Identifying a crystal with a given elastic constant C12 among crystals of space group Fd-3m that contain oxygen

Which of 12 crystals of space group Fd-3m that contain oxygen has an elastic constant C12 of 115.40 GPa, within 3.00 GPa? The elastic constant C12 is calculated for one candidate at a time with SevenNet-0 in SevenNet. The table below lists the formation energy of the candidates, as obtained in earlier calculations.

| candidate | formation energy (eV/atom) |
|---|---|
| Lu2Hf2O7 | −3.5873 |
| Y2Si2O7 | −3.0880 |
| Ti2Sb2O7 | −2.1488 |
| Lu2Zr2O7 | −3.4320 |
| Hf2Sb2O7 | −2.3787 |
| In2Os2O7 | −1.1947 |
| Si2Sb2O7 | −1.8133 |
| Sc2Os2O7 | −2.0385 |
| Sc2Zr2O7 | −3.2191 |
| Sn2Sb2O7 | −1.4022 |
| Os2Sb2O7 | −1.0456 |
| Os2As2O7 | −0.8231 |

Earlier results for crystals of space group Fd-3m that contain oxygen show a tendency for the elastic constant C12 to be higher when the formation energy is higher. This is used to guide the selection.

The search begins with Hf2Sb2O7. Its elastic constant C12 is 106.37 GPa. Because this is too low, the search moves to Ti2Sb2O7, a crystal with a higher formation energy of −2.1488 eV/atom. Its result is 114.95 GPa. This value agrees with the target of 115.40 GPa within the tolerance, so this crystal is the one looked for.